Finding the strain along [1-100] under uniaxial stress at which CdSe (wurtzite) reaches a target volume per atom

Problem: for CdSe (wurtzite), which strain along [1-100] under uniaxial stress brings the volume per atom to 29.12 Å³ within 0.02 Å³? Each trial is a MACE-MPA-0+D3(BJ) calculation in MACE 0.3.16. We may compute the crystal at -2.4, -1.2, 0, +1.2 and +2.4 % and at no other setting.

Run 1, at 0 %, gives 28.96 Å³.

Because stretching a crystal usually gives it more volume, a result that is too low calls for +2.4 % next. It gives 29.13 Å³.

Close enough to 29.12 Å³, within the tolerance. Done.

An interpolation between the runs gives about +2.26 % for exactly 29.12 Å³.